**Target band gap for KLaZrTiO6 (I-4): search over biaxial strain in the (001) plane**

Calculations with HSE03 in VASP are used to determine the biaxial strain in the (001) plane at which the band gap of KLaZrTiO6 (I-4) equals 3.59 eV, within 0.02 eV. All structures were relaxed with r2SCAN before these calculations. Runs can be performed at -1.5, 0, +1.5 and +3 %, and at no other setting.

The search starts at +1.5 %, with a result of 3.72 eV. This is above the target, and a single run does not show which way to go, so a second run is made at +3 %. It gives 3.60 eV. This meets the target: at +3 %, the value is 3.60 eV, found after two runs.